## Sifting through crystals that contain selenium for a given effective hole mass

The search here runs through 12 crystals that contain selenium, looking for an effective hole mass of 0.614 mₑ within 0.020 mₑ. Each candidate is calculated in turn with rVV10, using Quantum ESPRESSO. Each candidate's band gap has been calculated before, and the values are listed below.

| candidate | band gap (eV) |
|---|---|
| Bi2TeSe2 (R-3m) | 0.44 |
| Sc2Ge2Se3S2 (P-3m1) | 0.87 |
| Ge2Sn2TeSe2S (Pm) | 0.44 |
| Ge2SeS (P2_1/m) | 1.11 |
| Sc2Ge2SeS4 (P3m1) | 0.99 |
| Mo2Se3S (P-3m1) | 0.47 |
| Ge2SeS (Pmn2_1) | 1.00 |
| Pb4TeSeS2 (Pm) | 0.35 |
| Al4TeSeS2 (P3m1) | 0.70 |
| GeSb2Te2Se2 (R3m) | 0.33 |
| SiSe2 (CdI2 type) | 0.33 |
| Sc2Ge2Se2S3 (P3m1) | 0.98 |

Among crystals that contain selenium, a larger band gap has mostly gone together with a larger effective hole mass in earlier results, and that pattern guides the search. Starting with Bi2TeSe2, the calculation gives 0.170 mₑ. Since the value is below the target, Sc2Ge2Se2S3 follows, its band gap of 0.98 eV being larger. It returns 0.705 mₑ. A straight line through the last two results puts the target at a band gap of about 0.89 eV. Of the candidates left, Sc2Ge2Se3S2 comes nearest (0.87 eV), and it gives 0.655 mₑ. The last two points suggest, along a straight line, a band gap near 0.78 eV. Among those left, Al4TeSeS2 is closest at 0.70 eV, and its result is 0.307 mₑ. After four runs, the search ends without a match. Judging by the results so far and the rule that steered the search, the crystal being sought should have a band gap between 0.70 eV and 0.87 eV, yet none of the untried candidates falls in that range. The nearest result came from Sc2Ge2Se3S2, at 0.655 mₑ.